### Band gap of GdScO3 (Pnma) as a function of biaxial strain in the (001) plane

For GdScO3 (Pnma), the biaxial strain in the (001) plane is varied until the band gap reaches 3.119 eV, within 0.007 eV. Each value comes from PBE in VASP 6.6.1. Runs are restricted to 0, +1, +2 and +3 %, and no other settings can be requested.

Starting at 0 %, the result is 3.186 eV. +1 % is tried next and gives 3.181 eV. It was the only direction left, because the first run used an extreme setting and its value was too high.

The direction was right, the step too short. At +2 %, further on, the result is 3.116 eV. That is close enough to the target of 3.119 eV, and no further runs are needed.